The aim is to find the strain along [001] under uniaxial stress at which Ge2SiN4 (P2_1/m) has a volume per atom of 12.015 Å³, to within 0.010 Å³. Each trial setting is calculated with PBE using Quantum ESPRESSO 7.5. Runs are available at 0, +1, +2 and +3 % and at no other settings.

A first calculation at +1 % returns 12.045 Å³. The value obtained so far is too high. Since stretching a crystal usually gives it more volume, the next run uses 0 %, which gives 11.992 Å³. We therefore have to stop without a setting that meets the target. The results for 0 % and +1 % bracket the target of 12.015 Å³, but both miss the tolerance. 0 % comes closest, giving 11.992 Å³. A straight line between the two results crosses the target at about +0.4 %.